## Finding the strain along [1-100] under uniaxial stress at which Li7TaO6 (R3) reaches a target mean nearest-neighbour distance

The question here is at which strain along [1-100] under uniaxial stress the mean nearest-neighbour distance of Li7TaO6 (R3) reaches 1.9243 Å, within 0.0008 Å, and we answer it with PET-OMat-S calculations in UPET 0.3.1. Keep in mind, though, that runs are possible at -1.5, -0.75, 0, +0.75 and +1.5 % and nowhere in between.

We start at 0 %, which gives 1.9360 Å. What we have so far is too high. Physics helps here: stretching a crystal usually moves its atoms apart. Following that, the next setting is −1.5 %, and it gives 1.9240 Å. So we have hit the target of 1.9243 Å within the tolerance, and it took two runs in total.